I want to find the biaxial strain in the (001) plane at which HfO2 (P2_1/c) has a band gap of 3.90 eV, to within 0.01 eV. The runs use PW91 in SIESTA 5.4.2. For reference, the settings that can be run are -2, -1, 0, +1 and +2 %. Values in between cannot be computed directly.

The run at 0 % comes out at 3.94 eV.

That is too high. With one run it is not yet clear which way to go, so a second run is made at −2 %. It gives 4.13 eV.

The direction was wrong. On the other side, at +2 %, the value is 3.86 eV.

A linear estimate from the last two points puts the target near +1.4 %. I run at +1 %, the closest setting, and get 3.90 eV.

That is close enough to the target of 3.90 eV, and the search stops after four runs.